The biaxial strain in the (001) plane that gives Ni8Si7Ge (Cm) a chosen in-plane stress

The search varies the biaxial strain in the (001) plane until the in-plane stress of Ni8Si7Ge (Cm) matches 1.65 GPa within 0.40 GPa, using r2SCAN in the unnamed code. Only the settings -1.6, -0.8, +0.8 and +1.6 % are available for this search.

The first run, at −1.6 %, gives −4.67 GPa. The value so far is too low. Since more stretching needs more tensile stress, the search moves to −0.8 %, which gives −2.26 GPa. A linear estimate from the last two runs puts the target near +0.50 %. The run at +0.8 %, the closest setting available, gives 1.91 GPa. This meets the target: +0.8 % gives 1.91 GPa, after three runs.